Finding the biaxial strain in the (001) plane that gives AgI (rock salt) a target density

Which biaxial strain in the (001) plane gives AgI (rock salt) a density of 7.555 g/cm³, within 0.010 g/cm³? We address this with PET-OMAD-S+D3(BJ) calculations in UPET 0.3.1. Calculations are available only at -0.8, 0, +0.8 and +1.6 %.

The first run, at 0 %, gives 7.635 g/cm³. The current result is too high. It is known that stretching a crystal usually lowers its density. This points to +1.6 %, which yields 7.485 g/cm³. A straight line through the last two runs reaches the target near +0.85 %. The nearest available setting is +0.8 %. It gives 7.560 g/cm³. This agrees with the target within the tolerance, and the search ends.